Search over biaxial strain in the (001) plane for a wanted density in AlF3 (ReO3 type)

Runs with WC in SIESTA are to find the biaxial strain in the (001) plane at which the density of AlF3 (ReO3 type) is 2.873 g/cm³, within 0.010 g/cm³. The settings are limited to -2, -1, 0, +1 and +2 %.

Run 1, at -2 %, gives 3.039 g/cm³.

The value is too high. Since stretching a crystal usually lowers its density, the next setting is 0 %, which gives 2.930 g/cm³.

The last two points, joined by a straight line, give about +1.0 %. Closest available is +1 %, giving 2.878 g/cm³.

This is within tolerance, and the search ends after three runs.